This search concerns 10 crystals that contain magnesium, of which one with a transverse speed of sound within 0.100 km/s of 2.646 km/s is to be found. Each candidate is evaluated separately in SevenNet with SevenNet-l3i5.

For each candidate, the volume per atom has been obtained in earlier calculations. These values are listed here.

| candidate | structure | volume per atom (Å³) |
|---|---|---|
| Mg2TiGeO6 | R3 | 10.3 |
| MgHg3Se2S2 | R3m | 27.9 |
| Mg4Ga2O7 | P6_3/mmc | 11.6 |
| Mg4HfSnO8 | P2/m | 11.6 |
| MgZn4CdO6 | Cm | 13.1 |
| MgCd2Hg3O6 | Cm | 16.9 |
| MgTeH2O5 | C2/c | 12.4 |
| MgSc3ZnAlO8 | R3m | 11.6 |
| MgScInC | P-6m2 | 18.9 |
| Mg2TeS | P4/mmm | 22.3 |

In earlier results for crystals that contain magnesium, the volume per atom and the transverse speed of sound mostly move in opposite directions: a larger volume per atom goes with a lower transverse speed of sound. This trend is used in selecting the next candidate. A first calculation for MgCd2Hg3O6 gave a transverse speed of sound of 1.360 km/s. As the last result is too low, Mg2TiGeO6, with a smaller volume per atom (10.3 Å³), was calculated next and gave 4.323 km/s. A linear estimate from the last two points places the target near a volume per atom of 14.0 Å³. The closest remaining candidate is MgZn4CdO6, at 13.1 Å³, which yielded 2.586 km/s. The result lies within the tolerance, and the crystal is taken as the one that was looked for.